For CdSe (zinc blende), we look for the pressure giving a volume per atom of 27.425 Å³, accepting results within 0.100 Å³. The calculations use PBEsol in VASP 6.6.1. Runs are possible at 0, 1.5, 3 and 4.5 GPa and at no other setting.

Starting at 3 GPa gives a value of 26.840 Å³. At this point the result is too low. It is known that pressure lowers the volume per atom, so the search moves to 1.5 GPa, obtaining 27.491 Å³. As this falls within the tolerance, the search is complete after two runs. For reference, interpolating between runs places exactly 27.425 Å³ at around 1.65 GPa.